Among 12 crystals of space group Cm, which one has a linear thermal expansion coefficient at 300 K of 18 ×10⁻⁶/K, within 1 ×10⁻⁶/K? To answer this, we calculate the linear thermal expansion coefficient at 300 K with PET-OMAD-S in UPET, one candidate after another.

Each candidate's bulk modulus is available from earlier calculations. These values appear in the table that follows.

| candidate | bulk modulus (GPa) |
|---|---|
| In3SbAsP | 52.23 |
| Cd4Te3S | 43.36 |
| GaAlN2 | 189.33 |
| Ca2MgCd3Sb4 | 42.98 |
| Al3SbAsP | 64.77 |
| B3SbAsP | 134.57 |
| InAlN2 | 160.48 |
| Cs3RbPd2C4 | 31.99 |
| Cd3HgS4 | 59.87 |
| Ga3SbAsP | 61.43 |
| Zn3CdO4 | 128.79 |
| NbAsP | 134.51 |

Among crystals of space group Cm, a higher bulk modulus mostly goes with a smaller linear thermal expansion coefficient at 300 K. We use this to guide the search.

The first candidate is Cd3HgS4. Its linear thermal expansion coefficient at 300 K comes out as 2 ×10⁻⁶/K.

The result lies below the target. We therefore turn to a crystal with a lower bulk modulus: Cs3RbPd2C4, at 31.99 GPa. Its value is 18 ×10⁻⁶/K.

This crystal meets the requirement, and the search ends.